The task is to pick, from 10 crystals of space group Cmmm, the one whose mean nearest-neighbour distance is 2.713 Å within 0.030 Å. We work through the candidates one by one, using MACE-MPA-0 in MACE.

Before starting, it helps to list what we already know: the mean atomic mass of every candidate.

| candidate | mean atomic mass (u) |
|---|---|
| Ba2Cu3O5 | 54.53 |
| Al4CoPtIr2 | 93.30 |
| TaW7 | 183.48 |
| LaWO4 | 64.46 |
| HfTiTe4 | 122.79 |
| CoNi2Cu | 59.97 |
| CaMgHfGe2 | 77.63 |
| Mg7ZnSe8 | 54.21 |
| Ba3Ti2SnO9 | 51.36 |
| NbRu | 96.99 |

Among crystals of space group Cmmm, earlier results show that the mean nearest-neighbour distance is mostly larger when the mean atomic mass is higher. This guides our choice of candidate.

The first candidate is CoNi2Cu, and its mean nearest-neighbour distance comes out as 2.487 Å.

To bring the value up toward the target, we try Al4CoPtIr2, with a higher mean atomic mass of 93.30 u. The result is 2.550 Å.

If the mean atomic mass and the result were linked by a straight line, the target would sit at about 179.53 u. We choose TaW7, whose mean atomic mass of 183.48 u is closest, and get 2.747 Å.

The result is above the target. Following the rule of thumb, we move to a lower mean atomic mass and choose HfTiTe4 (122.79 u), which gives 2.767 Å.

For HfTiTe4 the value went the wrong way, which the rule of thumb did not predict. This shows the mean atomic mass is only part of the story, and the search continues. We are above the target, so we go to NbRu, whose mean atomic mass of 96.99 u is lower. This gives 2.722 Å.

This crystal matches the target closely enough, and the search is complete.